Screening crystals that contain magnesium for a given band gap

The task is to find, among 12 crystals that contain magnesium, a crystal with a band gap of 3.502 eV, within 0.200 eV. We calculate the band gap for one candidate after another, with TPSS in Quantum ESPRESSO 7.5. Before these calculations, the structures were relaxed with a different method, PBEsol. The following table shows the mean atomic mass for all candidates, taken as known.

```
candidate            mean atomic mass (u)
MgO (rock salt)                      20.2
MgCd3S4 (Cmmm)                       61.2
MgSiN2 (I-42d)                       20.1
MgZnAl4S8 (F-43m)                    32.4
MgZn2O3 (R3)                         33.8
MgZn3O4 (Amm2)                       35.6
MgHF (half-Heusler)                  14.8
MgHfS3 (P4mm)                        59.8
Mg3FeF8 (Cmmm)                       23.4
MgZnCdO3 (P-3m1)                     41.7
SrMg2N2 (P4mm)                       32.8
MgCdS2 (P-4m2)                       50.2
```

The choice is guided by what earlier results show for crystals that contain magnesium. Within this group, a higher mean atomic mass mostly comes with a smaller band gap.

1. The first candidate is MgZn3O4, and its band gap comes out as 1.327 eV.
2. That lies below the target, so we look for a lower mean atomic mass. The choice is MgHF, whose mean atomic mass is 14.8 u, and the result is 4.831 eV.
3. A linear estimate gives a mean atomic mass of about 22.7 u. Among the remaining candidates, Mg3FeF8 comes closest at 23.4 u. It gives 1.100 eV.
4. From a linear estimate based on the last two runs, the target should lie at a mean atomic mass near 17.9 u. The closest candidate left is MgSiN2, with 20.1 u. Its result is 3.545 eV.

The result lies within the tolerance, which makes this the crystal sought. No further candidates need to be checked.